Search over biaxial strain in the (11-20) plane for a target density in In5As3P2 (R3m)

At which biaxial strain in the (11-20) plane does the density of In5As3P2 (R3m) come to 5.288 g/cm³, within 0.008 g/cm³? Calculations with GFN1-xTB in tblite are used to answer this. Runs are possible at -1.5, -0.75, 0, +0.75 and +1.5 % only, so the answer has to be one of these settings.

With the setting at 0 %, the first result is 5.215 g/cm³. The value so far is too low. Since stretching a crystal usually lowers its density, the next setting is -1.5 %, which gives 5.291 g/cm³. This is within the tolerance, and the search ends after two runs. Between the runs, an interpolation places the setting for exactly 5.288 g/cm³ near -1.441 %.